We are looking for a crystal among 14 crystals that contain calcium whose elastic constant C11 is 98 GPa, give or take 8 GPa. Each candidate is calculated separately with PET-OMAD-S in UPET. Here are the mean nearest-neighbour distances of the candidates, all from earlier calculations.

```
candidate,mean nearest-neighbour distance (Å)
CaMg2N2 (P-3m1),2.21
CaTl (CsCl type),3.31
CaHfCd2Sn4 (P4/mmm),3.12
Ca2SbCl (P3m1),2.86
Ca6SbPCl6 (P4/mmm),2.82
Ca2ZnH6 (I4/mmm),1.96
Ca2LiGe (F-43m),3.10
CaY2Se4 (spinel),2.80
CaMgTe2 (P3m1),2.85
CaGe2 (R-3m),2.71
CaMgSi2O6 (R-3),1.85
CaLa (CsCl type),3.65
CaCrS4 (I4_1/amd),2.19
CaSi2 (R-3m),2.62
```

We can use a trend from earlier results here. For crystals that contain calcium, those with a larger mean nearest-neighbour distance mostly have a lower elastic constant C11.

First we calculate Ca2SbCl and get 49 GPa.

We are below the target. The next crystal, CaSi2, has a smaller mean nearest-neighbour distance (2.62 Å) and gives 125 GPa.

A linear estimate from the last two results points to a mean nearest-neighbour distance of roughly 2.71 Å. The closest candidate left is CaGe2, at 2.71 Å, which gives 101 GPa.

This crystal meets the target of 98 GPa within the tolerance, so we stop after three runs.